### A prescribed volume per atom for Li2TiPbO4 (I-4m2) and the pressure required to reach it

Calculations with LDA+U, performed with SIESTA 5.4.2, are used to establish at which pressure the volume per atom of Li2TiPbO4 (I-4m2) comes to 12.05 Å³ within 0.03 Å³. The settings open to calculation are restricted to 0, 2, 4 and 6 GPa.

A first calculation is made at 4 GPa, giving 11.87 Å³.

The value obtained so far is too low. Since pressure lowers the volume per atom, the next run is made at 0 GPa, which gives 12.24 Å³.

A straight line through the last two runs reaches the target at about 2.1 GPa. The nearest available setting is 2 GPa, which gives 12.05 Å³.

This value lies within the tolerance of the target, so the search is concluded after three runs.

All runs described in the preceding paragraphs are collected in the following table, in the order in which they were performed.

```
pressure (GPa)  volume per atom (Å³)
4                              11.87
0                              12.24
2                              12.05
```